Here we go through 10 films with (110) faces, calculating the work function of one at a time with PBE in GPAW 26.7.0, until one reaches 4.477 eV within 0.050 eV.

The mean nearest-neighbour distance of each candidate is known from previous calculations and is given in the table.

```
candidate,crystal structure,film,mean nearest-neighbour distance (Å)
AlGaCo2(110),P4/mmm,10.1 Å,2.453
MnZn(110),CsCl type,17.0 Å,2.587
TiNiCu(110),I4mm,8.9 Å,2.465
YRuBi(110),half-Heusler,11.8 Å,2.776
YSc2Cu3(110),–,"7 Å, Sc at the surface",2.828
Sr2Ge(110),Pnma,8.8 Å,3.123
CuSn4(110),Ccce,5.6 Å,2.717
ZnCu(110),–,"8 Å, Cu at the surface",2.568
Fe2Co(110),Cmme,4.6 Å,2.409
Hf2NiRu(110),Heusler,11.4 Å,2.716
```

The choice is guided by a trend seen in earlier results for films with (110) faces: a larger mean nearest-neighbour distance mostly means a smaller work function.

The search begins with YRuBi(110). Its calculated work function is 3.546 eV. That falls short. A crystal with a smaller mean nearest-neighbour distance is next, namely TiNiCu(110) at 2.465 Å, giving 4.488 eV. The search ends here, since this crystal is the one sought.